## Matching a target ionisation energy within a set of films with (11-20) faces

Which of 11 films with (11-20) faces has an ionisation energy of 6.3 eV, within 0.1 eV? We calculate the ionisation energy with PBE0@PBE in GPAW, one candidate at a time. The crystal structures had been relaxed with PBE before these calculations.

From earlier calculations we already know the band gap of every candidate. Here they are:

\begin{tabular}{lrrr}
\hline
candidate & crystal structure & film & band gap (eV) \\
\hline
MgZnCdTe3(11-20) & P3m1 & 9.1 Å & 3.20 \\
Ga2AsP(11-20) & R3m & 8.0 Å & 2.49 \\
ZnCdSeS(11-20) & P3m1 & 8.2 Å & 3.52 \\
MgZnO2(11-20) & P3m1 & 8.2 Å & 4.55 \\
SnPbTeS(11-20) & R3m & 6.6 Å & 1.42 \\
GaAlSb2(11-20) & P3m1 & 11.0 Å & 2.04 \\
AlN(11-20) & wurtzite & 7.8 Å & 4.63 \\
Al2SbAs(11-20) & R3m & 6.3 Å & 1.23 \\
AlGaInP3(11-20) & P3m1 & 8.0 Å & 2.76 \\
Sr2ClF3(11-20) & R3m & 8.3 Å & 7.14 \\
LiBC(11-20) & P6\_3/mmc & 4.1 Å & 1.59 \\
\hline
\end{tabular}

For films with (11-20) faces, a larger band gap mostly goes with a higher ionisation energy, according to earlier results. This helps us decide which candidate to try.

The first candidate is Ga2AsP(11-20), and its ionisation energy comes out as 5.9 eV.

We need a higher result, which points to a larger band gap. MgZnCdTe3(11-20), with 3.20 eV, gives 6.3 eV.

This is within the tolerance, so this crystal is the one we were looking for.